The aim is to find which of 11 crystals that contain antimony has a maximum zone-centre phonon frequency without LO shift of 448.28 cm⁻¹, within 30.00 cm⁻¹. The maximum zone-centre phonon frequency without LO shift is calculated for one candidate at a time, with MACE-MPA-0 in MACE. Earlier calculations give the mean nearest-neighbour distance of every candidate. These values are collected in the table below.

```
candidate              mean nearest-neighbour distance (Å)
Ba2NbSbO6 (Amm2)                                    2.1686
CsSbH2O4 (P2_1)                                     1.5252
TaNb2SbO10 (Pm)                                     1.9181
Sc5PtSb3 (P6_3/mcm)                                 2.8676
MnAuSb (half-Heusler)                               2.7996
TaPb2SbO6 (P4/mmm)                                  2.2000
NaCaSb (P4/nmm)                                     3.1206
InBSbAs (R3m)                                       2.2747
BiSbSe3 (Immm)                                      2.8747
InBSbP (Pmm2)                                       2.2304
InNi2AgSb (P3m1)                                    2.6188
```

Among crystals that contain antimony, a larger mean nearest-neighbour distance mostly goes with a lower maximum zone-centre phonon frequency without LO shift, as earlier results show. The search uses this to choose the next candidate. Beginning with TaNb2SbO10, the calculated maximum zone-centre phonon frequency without LO shift is 893.75 cm⁻¹. Since the result lies above the target, a crystal with a larger mean nearest-neighbour distance is taken next: InBSbP, at 2.2304 Å, which gives 474.11 cm⁻¹. With this result, the target of 448.28 cm⁻¹ is met within the tolerance. The crystal sought has thus been found.